**Density among crystals of space group Cmmm that contain nitrogen**

Our aim was to find a candidate among 12 crystals of space group Cmmm that contain nitrogen with a density within 0.200 g/cm³ of 13.411 g/cm³. The calculations were done one crystal at a time in SevenNet 0.13.0 with SevenNet-l3i5. Here is the mean atomic mass of each candidate, which is known before the search starts.

| candidate | mean atomic mass (u) |
|---|---|
| Zr4CN3 | 52.37 |
| Hf4CN3 | 96.00 |
| Sc3GaN4 | 32.58 |
| Sc3AlN4 | 27.23 |
| Sc5InN6 | 35.30 |
| ZrHfN | 94.57 |
| Ti3CrC2N2 | 30.95 |
| Hf2Ti2CN | 79.79 |
| NbBiN2Cl2 | 66.80 |
| Sc4Al2GaInN8 | 33.15 |
| ZrTiN | 51.03 |
| Ti4CN3 | 30.69 |

Our choice was guided by earlier results for crystals of space group Cmmm that contain nitrogen, where those with a higher mean atomic mass mostly also have a higher density.

1. The first candidate is Zr4CN3, and its density comes out as 6.945 g/cm³.
2. The result is too low. Hf4CN3, with a mean atomic mass of 96.00 u, is a candidate with a higher mean atomic mass, and it gives 13.413 g/cm³.

So this is the crystal we were looking for.